The strain along [001] under uniaxial stress required for a given maximum zone-centre phonon frequency without LO shift of BC2N (P222_1)

The maximum zone-centre phonon frequency without LO shift of BC2N (P222_1) depends on the strain along [001] under uniaxial stress. The setting at which it reaches 1240.72 cm⁻¹, within 1.00 cm⁻¹, is located here by calculations with PBEsol in VASP. Only the settings -1, 0, +1 and +2 % are accessible to calculation.

Starting at +1 %, one obtains 1233.58 cm⁻¹. As the result is too low and its dependence on the setting is not yet known, a second run is carried out at 0 %. The value obtained is 1241.01 cm⁻¹. This result agrees with the target of 1240.72 cm⁻¹ within the tolerance, and the search ends after two runs. Exactly 1240.72 cm⁻¹ would, on interpolation between the runs, correspond to a setting of about +0.04 %.